Search among 13 crystals of space group I-4 that contain oxygen for a band gap of 4.32 eV (tolerance 0.10 eV). Each candidate run separately, PBE in VASP 6.6.1. Structures relaxed beforehand with PBEsol. Table of candidates with mean atomic mass, known in advance:

| candidate | mean atomic mass (u) |
|---|---|
| Al2AsPO8 | 23.99 |
| AlPO4 | 20.33 |
| Zr2HfSnO8 | 50.64 |
| Al4AsP3O16 | 22.16 |
| ZrHfSiGeO8 | 41.54 |
| SrCaZrRuO6 | 41.60 |
| Zn4SiSnO8 | 38.31 |
| SrCaTiPbO6 | 47.88 |
| ZrHfSi2O8 | 37.82 |
| Al4As3PO16 | 25.82 |
| LiZnPO4 | 23.90 |
| ZrHf2TiO8 | 52.01 |
| ZrHfGe2O8 | 45.25 |

Guide for the search: in earlier results for crystals of space group I-4 that contain oxygen, band gap mostly falls as mean atomic mass rises, a higher mean atomic mass going with a smaller band gap.

Run 1, ZrHf2TiO8: band gap 3.37 eV.

To bring the result up, SrCaTiPbO6 is calculated next, with a lower mean atomic mass of 47.88 u. It gives 1.83 eV.

SrCaTiPbO6 moved the result away from the target, against the rule of thumb. Mean atomic mass does not decide alone. Search continues. To bring the result up, Al4As3PO16 is calculated next, with a lower mean atomic mass of 25.82 u. It gives 4.46 eV.

Above target. The next candidate, ZrHfSi2O8, has a higher mean atomic mass of 37.82 u and returns 4.40 eV.

This is the crystal sought. Search closed.